## Solving for the biaxial strain in the (001) plane at which Mg3Zn2O5 (C2/m) reaches a target strain normal to the plane

Task: find the biaxial strain in the (001) plane that brings the strain normal to the plane of Mg3Zn2O5 (C2/m) to 1.3 %. The result may deviate by 0.1 %. We compute with PBE in VASP. We can run the calculation at -1.6, -0.8, +0.8 and +1.6 %, and at no other setting.

We start at +0.8 %. The result is -0.6 %. The value so far is too low. We know that a crystal that is stretched in a plane usually gets thinner across it. The next setting is therefore -1.6 %. It gives 1.3 %. This is close enough. The search is complete after two runs.